The aim was to find the pressure at which TiAl (P4/mmm) attained a maximum zone-centre phonon frequency without LO shift of 333 cm⁻¹ within 4 cm⁻¹. Calculations were performed with PBEsol in the unnamed plane-wave code. Only the settings 0, 5, 10, 15 and 20 GPa were available for the calculations.

The search began at 0 GPa, which gave 307 cm⁻¹.

An extreme setting was used first, and its result was too low. This left settings on one side only. Of these, 10 GPa was calculated next, with a result of 354 cm⁻¹.

A linear estimate based on the last two runs gave about 5.5 GPa, and the next calculation was made at the nearest setting, 5 GPa. It gave 333 cm⁻¹.

This met the target of 333 cm⁻¹ within the tolerance, completing the search after three runs.

For reference, the complete set of runs is tabulated below in the order of execution.

```
pressure (GPa)  max. phonon at Γ, no LO shift (cm⁻¹)
0                                                307
10                                               354
5                                                333
```